**Search for a specified formation energy among crystals of space group F222**

This memo describes a search among 8 crystals of space group F222 for one with a formation energy of 0.0508 eV/atom, within 0.0100 eV/atom. Candidates are calculated one by one with LDA in SIESTA 5.4.2.

The mean atomic masses of the candidates are known beforehand and are tabulated below.

```
candidate   mean atomic mass (u)
SnPb                         163
HfVAl2Sb2                     88
ScTaCd2As2                   100
TiWSi4                        57
ScTaAl2As2                    72
VWSi4                         58
ScTaIn2As2                   101
ScTaGa2As2                    86
```

Earlier results for crystals of space group F222 show that those with a higher mean atomic mass mostly have a higher formation energy. This guides the choice of the next candidate.

The first candidate is ScTaIn2As2, whose formation energy comes out as -0.2538 eV/atom. To raise the result, the next crystal has a higher mean atomic mass: SnPb, at 163 u. Its calculation gives 0.0525 eV/atom. This is the crystal that was sought, and the search ends.